Take Ga2SeS (single layer). We change its share of Ga replaced by Al until the lattice parameter a is 3.723 Å, within 0.003 Å. The calculations are PBE, done in GPAW 26.7.0. The catch is that runs exist for 0, 33.3, 66.7, 83.3 and 100 % and for nothing in between.

First try: 66.7 %. That gives 3.703 Å. This falls short. One run cannot show the direction, so we check 33.3 %. It gives 3.721 Å. That is close enough to the target. The search took two runs.